**The biaxial strain in the (001) plane at which ZrVSiGe (Pmm2) has the wanted volume per atom**

I looked for the biaxial strain in the (001) plane at which the volume per atom of ZrVSiGe (Pmm2) hits 15.74 Å³ (tolerance 0.02 Å³), using PBEsol in GPAW. Runs are only available at -2.4, -1.2, 0, +1.2 and +2.4 %.

At +1.2 % the result is 16.05 Å³. The value is too high, and since stretching a crystal usually gives it more volume, the next run uses -1.2 %. It gives 15.85 Å³. The last two runs, joined by a straight line, put the target near -2.5 %. The closest available, -2.4 %, gives 15.75 Å³. This is within the tolerance, and the search is done.